## Search of films with (11-20) faces for a given electron affinity

Which of 8 films with (11-20) faces has an electron affinity of 4.983 eV, within 0.090 eV? The electron affinity is calculated with HSE03 in the unnamed plane-wave code, one candidate at a time. The crystal structures were relaxed beforehand with PBEsol.

Values of band gap for the candidates, taken from earlier calculations:

| candidate | crystal structure | film | band gap (eV) |
|---|---|---|---|
| ZnCdO2(11-20) | P3m1 | 10.1 Å | 1.8 |
| AlBiO3(11-20) | R-3 | 10.1 Å | 3.6 |
| ScAlGaN3(11-20) | P3m1 | 4.8 Å | 2.2 |
| AlIn4As2P3(11-20) | R3m | 4.2 Å | 2.2 |
| AlGa4P5(11-20) | R3m | 5.8 Å | 0.8 |
| Li2NbBiO6(11-20) | R-3 | 10.4 Å | 2.0 |
| ScZnGaO4(11-20) | R3m | 8.2 Å | 3.9 |
| ScInO3(11-20) | R3c | 8.1 Å | 3.2 |

Earlier results for films with (11-20) faces show that a larger band gap mostly goes with a smaller electron affinity. This guides the choice among the candidates. First candidate: AlIn4As2P3(11-20), giving 3.470 eV. The result is too low, so AlGa4P5(11-20) follows, with a smaller band gap of 0.8 eV. It yields 4.966 eV. This crystal meets the target 4.983 eV within the tolerance and ends the search after two runs.